Among 10 sheets that contain hafnium, which one has an ionisation energy of 6.468 eV, within 0.030 eV? r2SCAN calculations in VASP are run for one candidate at a time. The calculations use structures relaxed beforehand with PBE. The table below gives the band gap of every candidate. These values come from earlier calculations.

```
candidate   band gap (eV)
Hf2Se3S               1.1
HfTiSe3S              0.2
Hf6TeSe10S            0.8
Hf2SeS3               1.3
Hf3Se5S               1.0
HfBrN                 2.5
ZrHfTeSeS2            0.3
ZrHfTiS6              1.1
Hf3TeSeS4             1.1
Hf3TeSe4S             0.8
```

Among sheets that contain hafnium, those with a larger band gap mostly have a higher ionisation energy. The search uses this.

The search starts with Hf2Se3S. The result is 6.029 eV. Too low. Next is a crystal with a larger band gap, Hf2SeS3 at 1.3 eV. Result: 6.344 eV. Too low, so the search moves to a larger band gap. HfBrN has 2.5 eV and gives 6.460 eV. That matches 6.468 eV. Search done after three runs.